Pressure as a route to a target lattice parameter a in WSnO5 (I4mm)

Calculations with PBEsol in the unnamed code are used to find at which pressure the lattice parameter a of WSnO5 (I4mm) comes to 5.2659 Å, within 0.0020 Å. Runs could be performed at 0, 5, 10, 15 and 20 GPa and at no other settings.

At 0 GPa, the first run yields 5.2884 Å. The value so far was too high. Since pressure usually shortens the lattice parameters, the next run moved to 10 GPa, which gave 5.2588 Å.

Next comes 5 GPa, between 0 GPa and 10 GPa, whose results enclose the target. It gives 5.2664 Å. That result is within the tolerance, and no further runs were needed.